We seek, among 11 crystals of three elements, a crystal with a density of 5.3 g/cm³. A deviation of 0.2 g/cm³ is accepted. Each candidate is calculated separately with PET-OMat-S, using UPET. For every candidate, the mean atomic mass is already known. The table lists it.

```
candidate  structure  mean atomic mass (u)
ZnCdO2        Pmn2_1                 52.45
Sc2Ga8Cu      P4/mmm                 64.66
Ge5Te3Se2       R-3m                 90.39
ScAlN2          P3m1                 24.99
ScCoSn          Fmmm                 74.20
GaIn2N3       I4/mmm                 56.90
La2V2O7        Fd-3m                 44.70
Al2Se2S         Imm2                 48.79
SrCoO2        P4/mmm                 44.64
HfZnSb2          R3m                121.85
Mn3RuTe8         R-3                107.22
```

For crystals of three elements, earlier results indicate that the mean atomic mass and the density tend to rise together. This informs which candidate to try. The starting candidate is ScCoSn. The value obtained is 6.8 g/cm³. The value is too high. A lower mean atomic mass is called for, so La2V2O7 comes next (44.70 u). The result is 5.7 g/cm³. A straight line through the two latest results suggests a mean atomic mass of about 33.97 u. Since ScAlN2 lies nearest, at 24.99 u, it is calculated next. The value is 3.3 g/cm³. A straight line through the last two results puts the target at a mean atomic mass of about 41.41 u. Of the remaining candidates, SrCoO2 comes nearest, at 44.64 u. It gives 5.3 g/cm³. The search is complete after four runs. This is the crystal sought.